### Locating a target formation energy within a set of crystals of space group I4_1/amd

Among 11 crystals of space group I4_1/amd, we searched for one with a formation energy of -2.521 eV/atom, within 0.070 eV/atom, calculating one candidate at a time with VASP 6.6.1 at the PBE+U level.

The table below gives the known mean atomic mass for all candidates.

```
candidate	mean atomic mass (u)
EuCo9Si2	61.5
Ni2PO5	28.5
GeFe2O4	35.5
Fe2Sb2O7	42.5
GdNi9Ge2	69.2
GdAu9Si2	165.5
EuCo9Sn2	76.6
CdNi2O4	42.0
MgMnO2	27.8
EuCo9Ge2	69.0
GdMgP2	60.9
```

In earlier results for crystals of space group I4_1/amd, crystals with a higher mean atomic mass mostly had a higher formation energy as well, which guides the selection here. Calculated first, Fe2Sb2O7 has a formation energy of -1.712 eV/atom. With the result above the target, we turned to MgMnO2, whose mean atomic mass of 27.8 u is lower, and found -2.509 eV/atom. The search therefore ends with this crystal, which is the one that was sought.